Effective hole mass of NaLaHf2O6 (I-42m) as a function of biaxial strain in the (110) plane

The biaxial strain in the (110) plane required for NaLaHf2O6 (I-42m) to have an effective hole mass of 1.16 mₑ, within a tolerance of 0.01 mₑ, is found through a series of PBE calculations in VASP 6.6.1. Calculations are available only at the settings -2, -1, 0, +1 and +2 %.

At 0 %, the initial run gives 1.22 mₑ. The result lies above the target. Since one run alone does not indicate the direction, a second run follows at -1 %, giving 1.21 mₑ.

The last step did not go far enough, so -2 % follows, with a result of 1.16 mₑ. The result therefore matches the target of 1.16 mₑ within the tolerance, and no further runs are needed.